# Search for the biaxial strain in the (0001) plane at which AlGa7N8 (P3m1) reaches a target minimum direct gap

This section describes a search for the biaxial strain in the (0001) plane that brings the minimum direct gap of AlGa7N8 (P3m1) to 2.115 eV, with a tolerance of 0.008 eV. All runs use PBEsol in Quantum ESPRESSO 7.5. Runs are possible at the following settings only: -2, -1, 0, +1 and +2 %.

A first calculation at 0 % yields 2.059 eV. With the value too low and the direction unknown, the next run is placed at −1 %, where 2.094 eV is found. A straight line through the last two runs reaches the target at about −1.6 %. The nearest available setting, −2 %, is used next and gives 2.113 eV. With this result inside the tolerance, the search is complete after three runs.